Which of 10 crystals of 5 elements has a band gap of 0.696 eV, within 0.100 eV? We calculate the band gap for one candidate at a time, with PBE+D3(BJ) in SIESTA. The mean nearest-neighbour distance of every candidate is known from earlier calculations. Here they are.

| candidate | structure | mean nearest-neighbour distance (Å) |
|---|---|---|
| HgH4C4N2Cl2 | C2/m | 1.5019 |
| MgZnCdS2O | Cmc2_1 | 2.2296 |
| KCaCO3F | P-6m2 | 1.7822 |
| Al2GaIn3Se4S2 | Cm | 2.5103 |
| In2AgAuI2N2 | C2 | 2.3320 |
| Mg2Zn3SnSe3S3 | P31m | 2.4475 |
| KBaNaSnO4 | P-1 | 2.2832 |
| BaNaSrClO6 | F-43m | 1.9937 |
| MgZnSiGeO6 | R3 | 1.8622 |
| Mg2ZnHgTe3Se | Pm | 2.6435 |

Earlier results hold a useful hint for crystals of 5 elements. Those with a larger mean nearest-neighbour distance tend to have a smaller band gap. So the mean nearest-neighbour distance guides the search.

We start with HgH4C4N2Cl2. The result is 2.316 eV. The value is above the target. Next comes BaNaSrClO6, whose mean nearest-neighbour distance is larger at 1.9937 Å. The result is 0.710 eV. The result is close enough to 0.696 eV, and the search stops here.